Target mean nearest-neighbour distance of FeAs4 (C2/c): scan over biaxial strain in the (100) plane

Calculations with PBEsol in GPAW 26.7.0 were run for FeAs4 (C2/c) to find the biaxial strain in the (100) plane giving a mean nearest-neighbour distance of 2.3460 Å, within 0.0020 Å. The available settings were 0, +1.5, +3 and +4.5 %, and no runs were made at other values.

Starting at 0 %, the calculation returned 2.3207 Å. So far the value had been too low. It is established that stretching a crystal usually moves its atoms apart, so +1.5 % was chosen for the next run, and it gave 2.3345 Å. A linear estimate from the last two runs put the target at about +2.8 %, so we ran at +3 %, the closest setting available. It gave 2.3469 Å. With this result inside the tolerance, the search was complete after three runs.